Which of 13 crystals that contain vanadium has a density of 5.80 g/cm³, within 0.20 g/cm³? We answer this by calculating one candidate at a time with PBEsol in VASP 6.6.1. Each candidate is listed below with its mean atomic mass, which is known in advance.

```
candidate,structure,mean atomic mass (u)
Ti2VWO8,Pmmm,38.2
NbV2WS8,Imm2,52.9
HfV3N4,R-3m,48.4
ZrHfVN3,Imm2,60.4
Ca2VGeO6,P4/mmm,30.0
V2Pd,P4/nmm,69.4
Li2VBiO6,P4/m,37.0
Ta3VO10,Cm,53.8
VRh,P4/mmm,76.9
VPtTe4,P2/m,126.1
VCo3N,Pm-3m,48.3
TaV3O8,Amm2,38.5
HfV2MoO8,C222,42.0
```

To guide the choice, we rely on a trend seen in earlier results for crystals that contain vanadium: where the mean atomic mass is higher, the density is mostly higher as well.

The first candidate is HfV3N4. Its density comes out as 8.75 g/cm³. The result is above the target. We therefore choose a candidate with a lower mean atomic mass, namely Ca2VGeO6 (30.0 u), and obtain 4.69 g/cm³. Joining the two latest results by a straight line, we expect the target near a mean atomic mass of 35.0 u. We take Li2VBiO6, whose mean atomic mass of 37.0 u is nearest, and obtain 5.49 g/cm³. A straight line through the two latest points gives a mean atomic mass of about 39.7 u. The nearest candidate left is TaV3O8 (38.5 u), which gives 5.33 g/cm³. TaV3O8 does not follow the rule of thumb: its result lies further from the target. This shows that the mean atomic mass is not all that matters. The search continues. Since we are below the target, we move to a higher mean atomic mass. HfV2MoO8, at 42.0 u, gives 5.83 g/cm³. Hence this crystal is the one we set out to find, and the search ends.